**Finding a target volume per atom among crystals that contain oxygen**

This memo tracks a search through 11 crystals that contain oxygen for a volume per atom of 7.85 Å³, within 0.30 Å³. Each candidate is run separately with PBEsol in VASP 6.6.1. Each candidate's mean atomic mass is known beforehand and is listed here.

\begin{tabular}{lrr}
\hline
candidate & structure & mean atomic mass (u) \\
\hline
ZrCuTeO6 & P4\_2nm & 42.0 \\
Li2TaNbO6 & C2/c & 38.4 \\
LaGaAu2O4 & C2/m & 83.3 \\
CuSiH2O4 & Pm & 19.7 \\
NbO2 & I4\_1/a & 41.6 \\
RbSn2As3O12 & R-3 & 41.1 \\
Na3NbO8 & I-42m & 24.2 \\
Li3Co2NiO6 & C2/m & 24.4 \\
Zr2AuSbO6 & P4/mmm & 59.7 \\
MgNi2O3 & P-3m1 & 31.6 \\
Ag2GePbO4 & P-6m2 & 69.9 \\
\hline
\end{tabular}

Earlier work on crystals that contain oxygen gives a useful rule of thumb: higher mean atomic mass, mostly larger volume per atom. That is what steers the next pick.

Our first run is on Li2TaNbO6, which gives 11.93 Å³. Since the value is too high, we try Na3NbO8, which has a lower mean atomic mass of 24.2 u. Result: 12.45 Å³. Against the rule of thumb, Na3NbO8 ends up further from the target. Mean atomic mass is only part of the picture, so the search goes on. Since the value is too high, we try CuSiH2O4, which has a lower mean atomic mass of 19.7 u. Result: 7.56 Å³. This is the crystal we were looking for, so the search stops after three runs.